To find a crystal with a density of 5.04 g/cm³, within 0.10 g/cm³, candidates from a set of 11 crystals that contain magnesium are calculated one by one. The calculations use SevenNet-0 in SevenNet.

For every candidate, the mean atomic mass is already known. It is given in the following table.

\begin{tabular}{lr}
\hline
candidate & mean atomic mass (u) \\
\hline
ScAlMgO4 (R3m) & 23 \\
MgZn4CdO6 (R3) & 41 \\
MgAl2Ga2CdO8 (Imm2) & 33 \\
SrDyMgSbO6 (F-43m) & 49 \\
MgHgO2 (Pmn2\_1) & 64 \\
MgZn3O4 (Pm-3m) & 36 \\
Mg3Al2N4 (C2/c) & 20 \\
NaMg4Sc (F-43m) & 28 \\
CaMgC2O6 (R-3) & 18 \\
Mg5HgO6 (C2/m) & 35 \\
Mg2ZnO3 (P-6m2) & 27 \\
\hline
\end{tabular}

Among crystals that contain magnesium, earlier results suggest that a higher mean atomic mass mostly goes with a higher density. The search uses this to choose the next candidate.

MgZn4CdO6 is calculated first, with a result of 5.23 g/cm³. The last result is too high, so a crystal with a lower mean atomic mass is next: MgZn3O4, whose mean atomic mass is 36 u. It gives 5.87 g/cm³. The result for MgZn3O4 moved away from the target, against the rule of thumb. So the mean atomic mass is not all that counts, and the search continues. To bring the result down, the search picks a crystal with a lower mean atomic mass: NaMg4Sc (28 u). It gives 1.79 g/cm³. Too low, so the next choice is Mg5HgO6, whose mean atomic mass is higher (35 u). The result is 5.45 g/cm³. By a linear estimate from the last two results, the target corresponds to a mean atomic mass near 34 u. The closest remaining candidate is MgAl2Ga2CdO8 (33 u), which yields 5.02 g/cm³. The target is met by MgAl2Ga2CdO8, with a result of 5.02 g/cm³. This took five runs.